The goal is a density of 7.97 g/cm³ for W3MoSe4S4 (Pm), with a tolerance of 0.03 g/cm³. We vary the share of Se replaced by Te and calculate each case with MACE-MPA-0+D3(BJ) in MACE. The choice is restricted. Runs are possible at 0, 25, 50 and 75 %, and not at values in between.

We start at 25 %. The result is 8.03 g/cm³. Too high. Since one run gives no direction, the next run is at 50 %, and it yields 8.21 g/cm³. This moved the value away from the target, so we go the other way. At 0 % the result is 7.89 g/cm³. No setting gives a result within the tolerance. The target, 7.97 g/cm³, lies between the results for the neighbours 0 % and 25 %. The closer of these is 25 %, at 8.03 g/cm³. If we interpolate linearly, the target would be reached at about 14 %.